The aim is to find the biaxial strain in the (110) plane at which Ba2SrCaTi4O12 (I4/mmm) has a minimum direct gap of 4.07 eV, to within 0.01 eV. Runs are made with PBE0 in the unnamed code. Before these calculations, the structures had been relaxed with LDA. The available settings are -2, -1, 0, +1 and +2 %. Runs at other values are not possible.

A first calculation at 0 % gives 4.15 eV. That is higher than wanted, but from one run the direction is unclear. A run at -2 % gives 4.25 eV. From the last two results, a straight line meets the target at roughly +1.6 %. The run at +2 %, the closest available, gives 4.07 eV. Since this lies within the tolerance, the setting is accepted and the search ends.

For reference, here are the runs described above, listed in the order they were done.

| strain (%) | minimum direct gap (eV) |
|---|---|
| 0 | 4.15 |
| -2 | 4.25 |
| 2 | 4.07 |